This section determines the biaxial strain in the (0001) plane for which the volume per atom of Al4C3 (R-3m) is 11.539 Å³ within 0.030 Å³. All runs use PBE in GPAW 26.7.0. Runs are available at -1.6, -0.8, 0, +0.8 and +1.6 % and at no intermediate or further settings.

The first run, at 0 %, gives 11.697 Å³. It is known that stretching a crystal usually gives it more volume. With the current value too high, this points to -1.6 % as the next setting. The run gave 11.383 Å³. A straight line through the last two runs reaches the target at about -0.81 %. The nearest available setting is -0.8 %, which gives 11.540 Å³. This is sufficiently close to the target of 11.539 Å³, so the search ends after three runs.